Finding a crystal with a chosen substitution energy among point defects in crystals that contain tin

Target: substitution energy of 1.0 eV ± 0.2 eV among 14 point defects in crystals that contain tin. Candidates are calculated one by one with SevenNet-0+D3(BJ) in SevenNet.

Known changes in volume per atom of the candidates, from earlier calculations:

| candidate | crystal structure | defect | change in volume (%) |
|---|---|---|---|
| SnSeS | Cm | Ga-doped, cell of 24 atoms | -1.375 |
| SnS2 | CdI2 type | Hf-doped, cell of 27 atoms | -1.246 |
| TiSn2Se3S3 | P3m1 | Ga-doped, cell of 36 atoms | -0.617 |
| Zn2HgSn3P6 | P-4m2 | Ga-doped, cell of 24 atoms | -1.753 |
| HfSn3O8 | C2/m | F-doped, cell of 24 atoms | 2.236 |
| HfSn3SeS7 | R3m | Ga-doped, cell of 48 atoms | -0.792 |
| SnO2 | Cmmm | Ti-doped, −2.4% biaxial strain in the (110) plane, cell of 24 atoms | -0.858 |
| Sn3N4 | P31c | C-doped, cell of 28 atoms | 0.683 |
| GeSn3O8 | Pmmm | F-doped, cell of 24 atoms | 2.531 |
| Si2Ge2SnC | P3m1 | Sb-doped, cell of 24 atoms | 1.712 |
| Sn2SeS3 | P3m1 | Ga-doped, cell of 36 atoms | -1.057 |
| TiSnS4 | P3m1 | Sb-doped, cell of 24 atoms | -0.124 |
| ZnSnP2 | I-42d | Ag-doped, cell of 32 atoms | -0.462 |
| ZrSnS4 | P3m1 | Al-doped, cell of 24 atoms | -1.550 |

The choice of candidates follows a trend seen earlier for point defects in crystals that contain tin. Those with a larger change in volume per atom mostly have a higher substitution energy. Starting with Ga-doped HfSn3SeS7: 0.0 eV. To bring the value up, Sb-doped TiSnS4 is chosen for its larger change in volume per atom (-0.124 %). Result: 0.7 eV. Too low. C-doped Sn3N4, whose change in volume per atom is 0.683 %, is larger in change in volume per atom and gives 2.7 eV. Outcome of the search: no match. By the guiding rule and the data, the wanted change in volume per atom lies between -0.124 % and 0.683 %, and no untried candidate has a value between these two. Runs made: three runs. Closest value: 0.7 eV, for Sb-doped TiSnS4.